Calculations with PySCF 2.15.1 at the PBE level are employed to determine the biaxial strain in the (0001) plane at which the minimum direct gap of WTe2 (P6_3/mmc) equals 0.947 eV within 0.010 eV. Structural relaxation preceded the calculations and was performed with rev-vdW-DF2. In practice this question can only be addressed at 0, +0.8, +1.6 and +2.4 %, since these are the only settings at which runs are possible.

The search begins at 0 %, where the result is 1.023 eV.

A value that is too high at the very end of the range leaves only the settings on one side to be tried, and the search accordingly moved to +0.8 %, where the result was 0.943 eV.

As this result falls within the tolerance around the target of 0.947 eV, the search stopped at this point.